Which of 9 crystals that contain aluminium reaches a minimum direct gap of 1.5 eV, within 0.1 eV? To answer this, I computed the minimum direct gap of one candidate at a time with r2SCAN in the unnamed plane-wave code.

The mean nearest-neighbour distance of every candidate is known from earlier calculations and is given in the following table.

| candidate | structure | mean nearest-neighbour distance (Å) |
|---|---|---|
| Sc2AlBiO6 | R3 | 2.00 |
| Sc8Al2GaInN12 | P-1 | 2.17 |
| AlGaIn2As4 | P-4m2 | 2.52 |
| AlGa5As2P4 | P3m1 | 2.35 |
| AlGaIn2AsP3 | Pmm2 | 2.44 |
| AlGa4As5 | R3m | 2.45 |
| SrTiAl2O6 | I-42m | 1.96 |
| AlSe | Pnnm | 2.43 |
| NaAlS2 | I-42d | 2.39 |

Among crystals that contain aluminium, a larger mean nearest-neighbour distance has in earlier calculations mostly gone together with a smaller minimum direct gap, and I relied on this to choose the next candidate.

I started the search with AlSe, whose minimum direct gap came out as 1.9 eV. Since the result is above the target, the next candidate was AlGaIn2As4, with a larger mean nearest-neighbour distance of 2.52 Å. This gave 0.7 eV. A linear estimate from the last two results places the target near a mean nearest-neighbour distance of 2.46 Å. The nearest remaining candidate is AlGa4As5, with 2.45 Å, which gave 1.1 eV. The value falls short of the target. I therefore chose a candidate with a smaller mean nearest-neighbour distance, namely AlGaIn2AsP3 (2.44 Å), and obtained 1.5 eV. This agrees with 1.5 eV within the tolerance, so no further candidates needed to be examined.